## A crystal with a target bulk modulus among crystals that contain copper

The question is which of 13 crystals that contain copper has a bulk modulus within 6.00 GPa of 169.77 GPa. Calculations with PBE in SIESTA are made for one candidate after another. The table below lists the volume per atom for each candidate. The values come from earlier calculations.

```
candidate,volume per atom (Å³)
CuSn2 (fluorite),23.058
Li2Cu2AgCl5 (C2/m),21.652
InCuO2 (P6_3/mmc),14.489
Cu3SbP (Pmm2),17.496
CuRu (P4/mmm),13.133
Ni2Cu3 (C2/m),11.410
CuS (wurtzite),17.890
Cu3As (Cu3Au type),13.350
ZrCu (CsCl type),17.426
TiCu (CsCl type),14.562
Al3Cu (Cu3Au type),15.189
Li3Cu2Cl5 (C2/m),19.972
CdCu2Sn (P-6m2),19.365
```

Among crystals that contain copper, a larger volume per atom mostly goes with a lower bulk modulus, as earlier results show. The search uses this to choose the next candidate.

1. The first candidate, Li2Cu2AgCl5, gives 18.15 GPa.
2. Since the result is too low, Ni2Cu3 is chosen next for its smaller volume per atom of 11.410 Å³. It yields 167.33 GPa.

The target was 169.77 GPa, and this result lies within the tolerance. This crystal is therefore the one that was sought.